For NaHO (P2_1/m), the biaxial strain in the (010) plane giving a band gap of 3.623 eV (within 0.010 eV) is determined by a series of r2SCAN runs in Quantum ESPRESSO. Prior to these calculations, the structures had been relaxed with PBEsol. Calculations are available for 0, +0.75, +1.5 and +2.25 % only.

Starting at 0 %, a value of 3.693 eV is obtained.

Since the value at the extreme setting was already too high, the search is limited to the settings on one side. +1.5 % is tried next and gives 3.555 eV.

From the last two runs, a straight line suggests about +0.76 %. The closest setting available is +0.75 %, which yields 3.623 eV.

With this, the tolerance is satisfied. In total, three runs were made.